The goal is a volume per atom of 15.01 Å³ for Mn3Cu3Sn2 (Amm2), within 0.20 Å³. We vary the share of Cu replaced by Au and calculate each setting with MACE-MPA-0 in MACE. We can run the calculations only at 0, 33.3, 66.7 and 100 %.

We start at 33.3 % and get 15.89 Å³. Since the value is too high and one point gives no direction, we add a run at 100 %, which yields 18.08 Å³. A straight line through the last two runs reaches the target at about 6 %. The nearest available setting is 0 %, which gives 14.90 Å³. The result falls within the tolerance, and we stop after three runs.